**Worked example: searching crystals of space group P3m1 for a target volume per atom**

The task: among 10 crystals of space group P3m1, find one with a volume per atom of 9.70 Å³, give or take 0.70 Å³. Each candidate is calculated separately with PET-MAD-S 1.6, using UPET.

We already know the mean atomic mass of every candidate, as listed below.

| candidate | mean atomic mass (u) |
|---|---|
| ZnCd2Se3 | 88 |
| ZrTaNb4N6 | 61 |
| InCuAgAu | 121 |
| ZnBeO2 | 27 |
| Ga5In3As4N4 | 66 |
| Hg4Te2SeS | 146 |
| GaIn2B3Sb6 | 89 |
| Ta3MoC2 | 110 |
| Mo3Si5C8 | 33 |
| Al5InSb4As2 | 74 |

For crystals of space group P3m1, earlier results show the mean atomic mass and the volume per atom mostly rising together, so a higher mean atomic mass suggests a larger volume per atom. That guides our choice. The first candidate is Ga5In3As4N4. Its volume per atom comes out as 18.34 Å³. That's above the target. Next is ZnBeO2, whose mean atomic mass is lower at 27 u, and it gives 9.25 Å³. This crystal meets the target, and we have found it after two runs.